The task is to find which of 11 crystals of space group R3m has a maximum zone-centre phonon frequency without LO shift of 403.09 cm⁻¹, within 20.00 cm⁻¹. For this, the maximum zone-centre phonon frequency without LO shift of one candidate after another is calculated with LDA, using SIESTA.

The bulk modulus of each candidate is known from earlier calculations and is listed in the following table.

| candidate | bulk modulus (GPa) |
|---|---|
| Mg2SbBr | 24 |
| ZnSiN2 | 200 |
| CaSiGe | 64 |
| Al2PN | 117 |
| Nb3ReS8 | 66 |
| GeSb2Te2S2 | 48 |
| MgSnSeC | 52 |
| GaInS2 | 37 |
| TaSiC2 | 219 |
| MgPbTeSe | 56 |
| MgPbSeS | 66 |

Among crystals of space group R3m, a higher bulk modulus has mostly been found together with a higher maximum zone-centre phonon frequency without LO shift in earlier results. The search is guided by this rule.

The calculation is first made for MgPbTeSe, giving 212.22 cm⁻¹.

The result lies below the target. For this reason Al2PN is taken next, as its bulk modulus is higher (117 GPa). A value of 649.34 cm⁻¹ is obtained.

The value is too high. The next candidate is therefore CaSiGe, whose bulk modulus of 64 GPa is lower, and 334.20 cm⁻¹ is found for it.

This result is too low, so a crystal with a higher bulk modulus is chosen next: Nb3ReS8, whose bulk modulus is 66 GPa. It gives 406.99 cm⁻¹.

With this crystal the target is reached, so no further candidates need to be calculated.